The in-plane stress of Li2TiWF12 (R-3m) should come to -1.85 GPa, within 0.20 GPa. The question is which biaxial strain in the (0001) plane achieves this, and PBE+D3(BJ) calculations in VASP 6.6.1 settle it. Runs were possible at a fixed set of values, namely -3, -1.5, +1.5 and +3 %.

A first run at +3 % returns 1.66 GPa.

A known effect guides the next step: more stretching needs more tensile stress. The value so far is too high. So the search moves to -1.5 %. That run gives -0.86 GPa.

A straight line through the last two runs reaches the target at about -3.3 %. The nearest available setting is -3 %, which gives -1.80 GPa.

That is within the tolerance, so the search ends here.